For Sc2Bi2Te3Se3 (Cm), the aim is a volume per atom of 26.8 Å³, within 0.2 Å³, and the quantity to be varied is the pressure. The calculations were carried out at the PBE+D3(BJ) level in the unnamed plane-wave code. Calculations are, however, available only at 0, 1.5, 3 and 6 GPa, so the answer must be drawn from these settings alone.

The first run, at 0 GPa, gives 28.5 Å³.

Because pressure lowers the volume per atom, a value that is too high indicates which side of the range to explore. The next run, at 3 GPa, yields 25.2 Å³.

On a linear estimate, the target should be met at approximately 1.5 GPa. The closest setting on offer is 1.5 GPa, and there the result is 26.8 Å³.

The result lies within the tolerance, so no further runs are needed.